### YB6 (Pm-3m): setting mean nearest-neighbour distance by thickness of a film with (111) faces

Search over thickness of a film with (111) faces for YB6 (Pm-3m). Target mean nearest-neighbour distance: 1.803 Å ± 0.001 Å. Method r2SCAN, program unnamed. Only 4.7, 7, 9.3 and 11.7 Å are open for calculation.

Starting at 4.7 Å: 1.789 Å. Starting at an end of the range gave a value that was too low. That leaves settings on one side only. The next run uses 7 Å and gives 1.796 Å. Right direction, not far enough. Next run at 9.3 Å: 1.799 Å. The step went the right way but too little. At 11.7 Å the result is 1.803 Å. Close enough to the target of 1.803 Å. Search finished.